Target: an electron affinity of 3.553 eV within 0.100 eV, among 9 films with (001) faces. Each candidate is calculated in turn with r2SCAN in VASP 6.6.1. The structures used here are those relaxed with PBEsol.

Earlier calculations provide the band gap of every candidate, listed below.

```
candidate       crystal structure                     film  band gap (eV)
MnWO4(001)                   P2/c                    7.5 Å            1.3
ZnO(001)                rock salt                   12.8 Å            1.4
BaH2(001)                    Pnma                    7.8 Å            3.1
Na4SnS4(001)              P-42_1c                    6.9 Å            2.6
Rb2CaH3Br(001)                  –  15 Å, Br at the surface            4.1
GeO2(001)                I4_1/amd                   13.7 Å            0.4
BaCl2(001)                   Pnma                    4.7 Å            6.4
PbTe(001)               rock salt                    9.6 Å            1.0
SiGeO4(001)                P2_1/c                    9.4 Å            3.3
```

The choice is guided by earlier results for films with (001) faces: where the band gap is larger, the electron affinity is mostly smaller. BaH2(001) comes first and gives 0.767 eV. Too low. Next is GeO2(001), whose band gap is smaller at 0.4 eV, giving 6.515 eV. The last two results, joined by a straight line, reach the target at a band gap of about 1.8 eV. Of the remaining crystals, ZnO(001) with 1.4 eV is closest. It gives 3.871 eV. Too high, hence a larger band gap. Na4SnS4(001), at 2.6 eV, gives 3.570 eV. After four runs, Na4SnS4(001) meets the target with 3.570 eV.